For MgScPtSi (P6_3mc), the strain along [1-100] under uniaxial stress is sought at which the volume per atom equals 17.333 Å³ within a tolerance of 0.020 Å³. The volume per atom is calculated with PET-MAD-S 1.6 using UPET. Calculations are available only at -4.5, -3, -1.5 and 0 %.

Starting at -1.5 %, the calculation gives 17.376 Å³. So far the result is too high. It is known that stretching a crystal usually gives it more volume. The search therefore moves to -3 %, and the result there is 17.293 Å³. The search ends without a setting that satisfies the tolerance. Settings -3 % and -1.5 % are neighbours, and the target of 17.333 Å³ lies between their results. Of these, -3 % comes closest, at 17.293 Å³. Interpolating linearly, the target would be reached near -2.3 %.